Worked example: choosing from crystals of space group P31m by Young's modulus

Which of 12 crystals of space group P31m has a Young's modulus of 117.3 GPa, to within 8.0 GPa? The Young's modulus is calculated with PBEsol in VASP, one candidate at a time. From earlier calculations, the mean nearest-neighbour distance of each candidate is already known, as listed below.

| candidate | mean nearest-neighbour distance (Å) |
|---|---|
| AlGa2In3Sb6 | 2.7009 |
| Al2GaB3N6 | 1.6445 |
| BaSr5H3N3 | 2.5812 |
| LiAg5I6 | 2.7721 |
| Mg6Te5Se | 2.6986 |
| Ga5InAs6 | 2.4626 |
| Hg6TeS5 | 2.5713 |
| MgZn5O6 | 1.9719 |
| Al5GaP2N4 | 1.9721 |
| Ga6As5N | 2.2387 |
| Mg3Si2GeN6 | 1.8023 |
| B6Sb5P | 2.1256 |

We are guided by earlier results for crystals of space group P31m: within this group, a larger mean nearest-neighbour distance mostly goes with a lower Young's modulus.

We begin with Mg6Te5Se, and its Young's modulus is found to be 31.6 GPa.

Too low, so a smaller mean nearest-neighbour distance is wanted. We take Ga6As5N (2.2387 Å), which yields 115.9 GPa.

This crystal is therefore the one we wanted, found after two runs.